Here we search 9 crystals of space group P3m1 for one with an elastic constant C33 of 144 GPa, with a tolerance of 5 GPa. Each step is a PBEsol calculation in VASP 6.6.1 for a single candidate. Earlier calculations give the mean nearest-neighbour distance for every candidate, as shown in the following table.

```
candidate    mean nearest-neighbour distance (Å)
B3BiSbAs                                    2.18
Mg2HgTe2Se                                  2.69
Al2GaSbP2                                   2.41
Be2Cd2TeSe3                                 2.38
MgZn8CdO10                                  1.98
ScAlIn2N4                                   2.04
Al2GaIn3N6                                  1.98
Ba2NiPtO6                                   2.08
ZnGeAsP                                     2.35
```

For crystals of space group P3m1, earlier results suggest that a larger mean nearest-neighbour distance usually goes with a lower elastic constant C33. This helps us decide which candidate to try.

Starting with ScAlIn2N4, we get an elastic constant C33 of 226 GPa. The result is above the target. Following the rule of thumb, we move to a larger mean nearest-neighbour distance and choose Be2Cd2TeSe3 (2.38 Å), which gives 132 GPa. If the mean nearest-neighbour distance and the result were linked by a straight line, the target would sit at about 2.34 Å. We choose ZnGeAsP, whose mean nearest-neighbour distance of 2.35 Å is closest, and get 146 GPa. This lies within the tolerance, so the search ends with this crystal.